Among 10 crystals that contain aluminium, which one has a formation energy of −0.382 eV/atom (within 0.010 eV/atom)? We compute candidates singly with PBEsol in VASP.

The table below lists the volume per atom for each candidate, taken from earlier calculations.

| candidate | structure | volume per atom (Å³) |
|---|---|---|
| Al4As3 | R-3m | 18.617 |
| ScAl3C3 | P6_3/mmc | 11.518 |
| NbAlC | P4/nmm | 13.047 |
| TaNbAl2O8 | C2 | 9.396 |
| Al2In5Sb2P5 | R3m | 26.362 |
| TaAl5 | P6_322 | 15.991 |
| Al3Cu2Ir | Cmmm | 13.068 |
| Al2CuRh | C2/m | 13.505 |
| Sc3Al4Ni | Im-3m | 17.265 |
| TiAl | Pnma | 15.825 |

Earlier results for crystals that contain aluminium show that those with a larger volume per atom mostly have a higher formation energy. We use this to guide the choice. First we compute Al2In5Sb2P5 and find a formation energy of −0.182 eV/atom. We need a smaller volume per atom and take Al4As3, with 18.617 Å³. It returns −0.166 eV/atom. With Al4As3, the value moves the wrong way, which shows that the volume per atom is not the only factor. We keep searching. Since the value is too high, we choose Sc3Al4Ni, with a smaller volume per atom of 17.265 Å³, and obtain −0.339 eV/atom. A linear estimate from the last two results suggests a volume per atom of roughly 16.929 Å³. The closest remaining candidate is TaAl5 (15.991 Å³), which yields −0.167 eV/atom. The result for TaAl5 moves away from the target, against the rule of thumb, so the volume per atom is not all that counts. The search continues. We need a smaller volume per atom and take TiAl, with 15.825 Å³. It returns −0.388 eV/atom. The result satisfies the target −0.382 eV/atom, so the search ends here. It takes five runs.